**A search among crystals of space group Pmm2 for a prescribed volume per atom**

Which of 12 crystals of space group Pmm2 has a volume per atom of 13.4 Å³, within 0.6 Å³? To answer this, the volume per atom is calculated candidate by candidate at the optB88-vdW level using SIESTA. Known values of the mean atomic mass for all candidates are summarised as follows.

| candidate | mean atomic mass (u) |
|---|---|
| Sn4Se3S | 93 |
| Zn4Se3S | 66 |
| AlCu6Sn | 66 |
| ZrNbPb2O6 | 69 |
| AlCu6Ge | 60 |
| In2Cu3Ag3 | 93 |
| Ni3Au3Sn2 | 126 |
| HfTiPb2O6 | 74 |
| Ta2O5 | 63 |
| AlCu6Pb | 77 |
| Ga3InSbP3 | 67 |
| AlInSbP | 74 |

In the case of crystals of space group Pmm2, earlier work shows that a higher mean atomic mass is largely associated with a larger volume per atom, and the search is steered accordingly.

The search starts with AlInSbP, yielding 28.3 Å³. Since the result lies above the target, the next candidate should have a lower mean atomic mass. The choice is AlCu6Ge (60 u), giving 12.7 Å³. A straight line through the last two results places the target at a mean atomic mass of about 61 u. Of the remaining candidates, Ta2O5 (63 u) comes closest and gives 12.6 Å³. With Ta2O5, the result diverges from the target despite the rule of thumb, suggesting that factors other than the mean atomic mass also play a role. The search goes on. With the value too low, a higher mean atomic mass is sought, and AlCu6Sn (66 u) is selected. It returns 13.5 Å³. This crystal therefore meets the criterion of 13.4 Å³, and the search concludes after four runs.